### Which strain along [001] under uniaxial stress gives ZnSn3O4 (I4mm) the wanted density

At which strain along [001] under uniaxial stress does ZnSn3O4 (I4mm) have a density of 5.809 g/cm³, within 0.010 g/cm³? The calculations below, done with PBE+D3(BJ) in VASP, answer this. Runs are possible only at -2, -1, 0, +1 and +2 %.

Starting at 0 % gives 5.912 g/cm³. The value so far is too high. Since stretching a crystal usually lowers its density, the next run was +1 %, which gave 5.859 g/cm³. The linear estimate from the last two runs is about +1.9 %. The closest setting available is +2 %, giving 5.806 g/cm³. This lies within the tolerance of the target, which ends the search.

The runs above, in the order they were done:

| strain (%) | density (g/cm³) |
|---|---|
| 0 | 5.912 |
| 1 | 5.859 |
| 2 | 5.806 |